At which thickness of a film with (111) faces does BaF2 (fluorite) have a minimum direct gap of 6.09 eV? A deviation of up to 0.01 eV is accepted. The search uses PBE calculations run in VASP 6.6.1. Calculations can be performed at 3.6, 7.2, 10.9 and 14.5 Å and at no other setting.

Run 1: 14.5 Å. Result: 6.11 eV.

Run 1 used the outermost setting. The value was above the target. Settings past this end do not exist. The search therefore continues inward with 10.9 Å. This run gives 6.09 eV. The condition is fulfilled. No further runs are needed.